## Finding a target band gap among crystals that contain tin

My aim was to find a crystal among 10 crystals that contain tin with a band gap of 1.153 eV, allowing a deviation of 0.050 eV. Each candidate was calculated separately with r2SCAN in VASP. For the geometry of each crystal I used structures relaxed earlier with PBEsol.

The table below lists the mean atomic mass of each candidate, which was already known.

```
candidate	mean atomic mass (u)
Ni2CuSn (Ama2)	75
AgSn8Sb (C222)	118
Sn3N4 (P6_3)	59
Cs2Sn2I3Cl3 (P-4m2)	99
SrTi2SnO6 (P4/mmm)	40
Sn3TeSeS2 (P-1)	90
TiGe4SnO8 (P2/m)	42
SnO2 (C222_1)	50
Ge3Sn3C2 (R3m)	75
SnPbTeSe (P4/mmm)	133
```

I chose the next candidate based on earlier results for crystals that contain tin, where a higher mean atomic mass usually comes with a smaller band gap.

I began the search with Ni2CuSn and obtained 0.000 eV. Because the result was too low, I looked for a lower mean atomic mass and chose SrTi2SnO6 at 40 u. I got 1.224 eV. The straight line through the two most recent results meets the target at a mean atomic mass of about 42 u. The nearest candidate still left was TiGe4SnO8 (42 u), which gave 1.148 eV. So this is the crystal I was searching for, and I stopped at this point.